Here I determine, with PET-MAD-S 1.6 calculations in UPET, the pressure at which TeSO6 (R-3) has a mean nearest-neighbour distance of 1.6922 Å within 0.0004 Å. Only the settings 0, 1.5, 3 and 4.5 GPa can be calculated here.

At 0 GPa, the first result is 1.7000 Å. The value so far is too high. Since pressure usually brings the atoms closer together, I moved to 3 GPa, which gave 1.6945 Å. Drawing a straight line through the last two results, I expect the target at about 4.3 GPa. At 4.5 GPa, the nearest setting, I get 1.6920 Å. This result is within the tolerance, which ends the search after three runs.